Finding the right Young's modulus among crystals of space group Cmm2

We have 15 crystals of space group Cmm2 to choose from. We want one with a Young's modulus of 65 GPa, give or take 9 GPa. Each candidate is calculated in turn with SevenNet-0 in SevenNet.

Here is the mean nearest-neighbour distance of each candidate, as found in earlier calculations.

```
candidate    mean nearest-neighbour distance (Å)
HfSiSn2O8                                   1.93
Si5GeSn2                                    2.44
Ga3InSb2As2                                 2.59
SiGeSn2O8                                   1.89
CuSn2O3                                     2.05
TiIr2RuO8                                   1.97
ZrGeSn2O8                                   2.00
TiTaW2                                      2.71
Hf2TaVO8                                    2.02
Zr3Hf2NbZn6                                 2.76
Si5Sn2C                                     2.19
ZnCd3Te2Se2                                 2.64
Mg3CdTe2S2                                  2.59
Be3CdTe2S2                                  2.30
TaVRu2O8                                    1.97
```

To choose, we use what earlier results show for crystals of space group Cmm2. Those with a larger mean nearest-neighbour distance mostly have a lower Young's modulus. Our first calculation is for Si5Sn2C. It gives 81 GPa. Too high. The next candidate should have a larger mean nearest-neighbour distance. We choose Be3CdTe2S2, whose mean nearest-neighbour distance is 2.30 Å, and get 57 GPa. That is close enough to 65 GPa. This crystal is the one we wanted.